Calculations with GFN1-xTB in tblite were used to find the strain along [100] under uniaxial stress that brought the uniaxial stress of Al2Ga3InAs4P2 (P1) to 1.78 GPa, within 0.20 GPa. Runs were possible only at -2, -1, +1 and +2 %.

First run at −1 %: −0.83 GPa.

So far the result was too low. It is known that more stretching needs more tensile stress. On that basis +2 % was chosen next. It gave 1.64 GPa. That met the target within the tolerance. The search was closed after two runs.